Which of 12 point defects in crystals that contain gallium had a defect formation energy of 2.757 eV, within 0.100 eV? To find out, we calculated the defect formation energy of one candidate at a time, using PBE+D3(BJ) in GPAW. Earlier calculations had given us the maximum shift of a host atom for each candidate. The table below lists them.

```
candidate	crystal structure	defect	max. shift of a host atom (Å)
Ga4SeS3	Imm2	S-on-Se antisite, cell of 32 atoms	0.03
Ga5InTe6	Cm	In-on-Ga antisite (site 2 of 5), cell of 36 atoms	0.20
Ga4Te3S	P3m1	S-on-Te antisite (site 2 of 3), cell of 32 atoms	0.10
Ga3InTeSe3	P1	Se-on-Te antisite (site 1 of 2), cell of 32 atoms	0.07
Ga4Te2SeS	P3m1	Ga vacancy (site 1 of 4), cell of 31 atoms	1.24
Ga3InSe2S2	P3m1	S-on-Se antisite (next to 3 In), cell of 32 atoms	0.02
Ga3InSeS3	P3m1	Se vacancy, cell of 31 atoms	0.22
Ga2TeSe	P3m1	Cu interstitial, cell of 49 atoms	0.18
Ga8Te2Se5S	Pm	Se vacancy (site 2 of 5), cell of 31 atoms	0.45
GaTlGe2Te2	R3m	Ga vacancy, cell of 23 atoms	0.68
Ga8Se7S	P3m1	Se interstitial, cell of 49 atoms	1.83
Ga4Se3S	P3m1	Ga vacancy (site 3 of 4), cell of 31 atoms	1.18
```

Our choice was guided by earlier results for point defects in crystals that contain gallium. In those, a larger maximum shift of a host atom had mostly come with a higher defect formation energy.

The first candidate was the Ga vacancy in GaTlGe2Te2, and its defect formation energy came out as 1.923 eV. The result was below the target. We therefore picked the Ga vacancy in Ga4Se3S, with a larger maximum shift of a host atom of 1.18 Å, and got 2.729 eV. This was the crystal we had been looking for, so the search stopped here.